The question was what biaxial strain in the (010) plane brings the band gap of MgZn2CdS4 (Amm2) to 1.48 eV, give or take 0.02 eV. I searched for the answer with PBEsol in VASP 6.6.1. The settings available to me are 0, +1.2, +2.4 and +3.6 %, and nothing in between.

At 0 %, the first result was 1.82 eV. The value from my first run was too high, and that run had used the last setting available in that direction. That left one side only, so I tried +2.4 % and got 1.63 eV. A straight line through the last two runs reaches the target at about +4.3 %. The nearest setting I could use was +3.6 %, and it gave 1.48 eV. This is close enough to 1.48 eV, and the search ended with that run.